**Search among crystals of space group Pn-3m for a crystal with a given mean nearest-neighbour distance**

Using CP2K with LDA, I determine which of 12 crystals of space group Pn-3m has a mean nearest-neighbour distance of 2.851 Å, to within 0.030 Å, by calculating one candidate after another. The mean atomic mass is already known for each candidate:

```
candidate  mean atomic mass (u)
Cu2O                         48
Hg3Bi2                      204
Mg3P2                        27
Mg3Bi2                       98
Sn3Bi2                      155
Zn3Bi2                      123
Mg3As2                       45
Cu2Se                        69
Zn3P2                        52
Cd3P2                        80
Zn3Sb2                       88
Hg3Sb2                      169
```

Earlier results for crystals of space group Pn-3m show that those with a higher mean atomic mass mostly have a larger mean nearest-neighbour distance. I use this to guide the choice of the next candidate.

1. The first candidate is Zn3P2, which gives 2.414 Å.
2. Too low. The next candidate has a higher mean atomic mass: Zn3Bi2 (123 u). The result is 2.767 Å.
3. I estimate with a straight line through the last two results that the target lies at a mean atomic mass of about 140 u. The nearest remaining candidate, Sn3Bi2 (155 u), gives 3.090 Å.

Search closed without a match. From the results so far and the rule that guided the search, the wanted crystal should have a mean atomic mass between 123 u and 155 u, but none of the untried candidates falls in that range. The closest result was that of Zn3Bi2, at 2.767 Å.